Biaxial strain in the (10-10) plane as a control parameter for the strain normal to the plane of ScInO3 (R3c)

The biaxial strain in the (10-10) plane at which the strain normal to the plane of ScInO3 (R3c) reaches -0.5 %, within 0.1 %, was determined from PBEsol calculations performed with the unnamed plane-wave code. Only the settings -1, -0.5, +0.5 and +1 % could be sampled in the calculations.

A value of 1.0 % resulted from the initial run at -1 %. The value obtained so far was too high. Since a crystal that is stretched in a plane usually gets thinner across it, the search moved to +0.5 %, which gave -0.5 %. Agreement within the tolerance was thereby reached after two runs, and the search was ended.